# Looking through crystals of three elements for the target refractive index

This search covers 16 crystals of three elements. The aim is a refractive index of 1.550, within 0.060, calculated with PBE+D3(BJ) in VASP 6.6.1, one crystal after another. Below, the table gives each candidate with its minimum direct gap from earlier calculations.

| candidate | structure | minimum direct gap (eV) |
|---|---|---|
| Ag2SO4 | Fddd | 1.440 |
| SnPN3 | Amm2 | 1.448 |
| NaHO | P2_1/m | 3.419 |
| TlSbO2 | P4mm | 1.632 |
| ScAlO3 | R3m | 3.144 |
| MgCdCl4 | C2/m | 4.068 |
| AlPS4 | I222 | 2.560 |
| PtSn2S6 | P-3m1 | 1.503 |
| CdHgBr4 | P-4m2 | 1.703 |
| LiAlBr4 | Cmmm | 2.395 |
| ZrTiCl8 | P2 | 2.509 |
| NaH2N | P4_2/ncm | 2.583 |
| LiH2N | P4_2/ncm | 3.522 |
| W3MoS8 | R3m | 1.645 |
| InBrO | Pmmn | 2.187 |
| SbPO4 | P2_1/m | 4.312 |

The choice follows a trend from earlier results: in crystals of three elements, the minimum direct gap and refractive index mostly move in opposite directions, so a larger minimum direct gap points to a lower refractive index.

The calculation for AlPS4, our first pick, gives 2.106.

That is too high, so we move to a crystal with a larger minimum direct gap: NaHO, at 3.419 eV. It gives 1.556.

This is the crystal we want, and the search ends.